Calculations at the vdW-DF-C09 level in SIESTA are used here to find at which share of Pb replaced by Sn the density of CsPbBr3 (cubic perovskite) equals 4.871 g/cm³, within 0.030 g/cm³. At present, the calculations can be carried out at 0, 33.3, 66.7 and 100 % only.

A first run at 33.3 % comes out at 4.707 g/cm³. That is too low, and one run does not show which way to go, so a second run follows at 66.7 %. It gives 4.530 g/cm³.

A straight line through the last two runs reaches the target at about 2 %. The nearest available setting is 0 %, which gives 4.878 g/cm³. Being within the tolerance, this result concludes the search.

Below, the runs described in this report are given in the order in which they were performed.

| share replaced (%) | density (g/cm³) |
|---|---|
| 33.3 | 4.707 |
| 66.7 | 4.530 |
| 0 | 4.878 |